This entry follows a search among 11 crystals of space group Cm for a mean nearest-neighbour distance of 2.14 Å, to within 0.03 Å. Each candidate was calculated in turn with MACE-MPA-0 in MACE. The mean atomic mass of every candidate is already known and is listed below.

```
candidate      mean atomic mass (u)
Al2Ga4SbP5                    50.79
SiSn7                        107.38
Al8In2SbAs4P5                 51.09
HfCdO3                        67.78
Y2TaAsO8                      46.81
ZrHf2Ti3N6                    56.32
MgZnCd2O4                     47.31
BaSrAlGa7                     74.00
Ge7Sn                         78.39
Zr2Ti2SeS7                    48.46
In2Cd3SiO8                    51.64
```

For crystals of space group Cm, previous calculations suggest a simple rule: where the mean atomic mass is higher, the mean nearest-neighbour distance is mostly larger. The next candidate is picked accordingly. A first calculation for Ge7Sn yields a mean nearest-neighbour distance of 2.50 Å. That is too high, so a crystal with a lower mean atomic mass comes next: ZrHf2Ti3N6, with a mean atomic mass of 56.32 u. It gives 2.13 Å. This crystal is the one we were looking for, so the search stops here.